To identify the share of Cl replaced by Br giving a mean nearest-neighbour distance of 2.85 Å (tolerance 0.01 Å) for NaCl (rock salt), we performed rev-vdW-DF2 calculations in VASP at several settings. Runs are available at 0, 25, 50, 75 and 100 % and at no other settings.

The first run, at 50 %, gives 2.89 Å.
As the result lies above the target and one point alone does not show which way to proceed, we tried 25 % next, obtaining 2.85 Å.
This lies within the tolerance, and the search ends here.